The task is to find the share of Ge replaced by C at which Si5Ge3Sn2 (Cm) has a formation energy of 0.06 eV/atom, give or take 0.01 eV/atom. We use MACE-MPA-0 in MACE and try one setting after another. Only 0, 33.3, 66.7 and 100 % are available as settings for the runs, and any answer must be chosen from among them.

To get started, we calculate at 100 % and obtain 0.31 eV/atom. Since the first run sat at the edge of the available settings and its value was too high, all remaining candidates lie on one side. Of these, 66.7 % comes next, and it gives 0.27 eV/atom. Since the direction was right but the distance too small, the next run is at 33.3 %, which yields 0.19 eV/atom. We moved the right way, but the target has not been reached yet. The next run, further on at 0 %, gives 0.06 eV/atom. That result is close enough to the target, 0.06 eV/atom, and the search ends after four runs.